### Search over biaxial strain in the (10-10) plane for a target mean nearest-neighbour distance in Ga3As2P (P6_3mc)

We want to know the biaxial strain in the (10-10) plane at which Ga3As2P (P6_3mc) has a mean nearest-neighbour distance of 2.401 Å, to within 0.001 Å. The runs below were done with PBEsol in VASP 6.6.1. Results can be looked up for the settings -0.8, 0, +0.8 and +1.6 %, but not for any intermediate setting.

A first calculation at +0.8 % yields 2.408 Å.

We know that stretching a crystal usually moves its atoms apart. With the value too high, the next run uses −0.8 % and gives 2.390 Å.

A linear estimate from the last two runs puts the target near +0.18 %. We use the closest available setting, 0 %, and get 2.401 Å.

With this result the target of 2.401 Å is met, and the search ends.